## Tuning the band gap of Al4SnO8 (C2/m) by biaxial strain in the (001) plane

We search for the biaxial strain in the (001) plane that brings the band gap of Al4SnO8 (C2/m) to 4.17 eV ± 0.01 eV, using r2SCAN in the unnamed plane-wave code. The calculations start from structures that had already been relaxed with PBEsol. No settings other than -1.5, -0.75, 0, +0.75 and +1.5 % can be run.

The search begins at 0 %, with a result of 4.30 eV. The value is too high, but a single point gives no direction. At +0.75 % the result is 4.24 eV. The last two runs, joined by a straight line, point to about +1.63 %. At +1.5 %, the nearest setting available, the result is 4.17 eV. This meets the target within the tolerance, which ends the search.